This search goes through 9 crystals of four elements to find one with a band gap of 3.1 eV, within 0.1 eV. The band gap is calculated with PBEsol in GPAW, one candidate at a time. These calculations start from structures that had already been relaxed with r2SCAN.

The mean atomic mass of each candidate is already known, as listed in the table below.

```
candidate    structure  mean atomic mass (u)
NbAlSi2O8        I-4m2                  25.3
GaIn2SbAs2          Cm                  95.2
Ga6Sb2AsP3          C2                  69.1
MgPb4Se2S3          Cm                 110.7
Al2In4As3P3         Cm                  69.2
ScZn2Al3O8          Cm                  27.5
SrSn2PbO6       P4/mmm                  62.8
LiPbBO4            I-4                  41.3
Cu2HgSiTe4       I-42m                 108.3
```

Here a trend helps: among crystals of four elements, a higher mean atomic mass mostly goes with a smaller band gap, according to earlier results. This guides which candidate to try next.

As a first try, GaIn2SbAs2 gives 0.0 eV. That falls short, so the next candidate is NbAlSi2O8, with a lower mean atomic mass of 25.3 u. Its result is 3.1 eV. That value is close enough to the target of 3.1 eV, and this crystal is the one the search was after. It took two runs.